# A search of films that contain phosphorus for a specified electron affinity

Which of 11 films that contain phosphorus has an electron affinity of 4.265 eV, within 0.050 eV? We calculated the electron affinity with rev-vdW-DF2 in CP2K 2026.2, one candidate at a time. The crystal structures had previously been relaxed with PBE.

The following table gives the band gap of the candidates, taken from earlier calculations.

| candidate | crystal structure | film | band gap (eV) |
|---|---|---|---|
| SrIn2P2(11-20) | P6_3/mmc | 8.3 Å | 0.35 |
| AlBPN(11-20) | P3m1 | 6.3 Å | 1.95 |
| GaP(10-10) | wurtzite | 13.5 Å | 1.32 |
| RuP4(001) | P-1 | 11.7 Å | 0.23 |
| In5As3P2(11-20) | R3m | 8.6 Å | 0.88 |
| Al2InP3(100) | Cmc2_1 | 17.9 Å | 1.70 |
| Ga4InAs2P3(11-20) | R3m | 6.0 Å | 0.50 |
| InBP2(11-20) | R3m | 7.4 Å | 0.64 |
| AlInAsP(11-20) | P3m1 | 4.1 Å | 1.86 |
| AlIn2AsP2(010) | Imm2 | 12.4 Å | 1.12 |
| Ga5AsP4(010) | Cm | 3.9 Å | 1.81 |

For films that contain phosphorus, earlier results indicate that the electron affinity is mostly smaller where the band gap is larger. The search made use of this relation. The search started with InBP2(11-20), whose electron affinity comes out as 4.551 eV. As the result exceeds the target, we turned to a crystal with a larger band gap, namely AlIn2AsP2(010) (1.12 eV), which yields 4.215 eV. The result lies within the tolerance, and this crystal is therefore the one sought.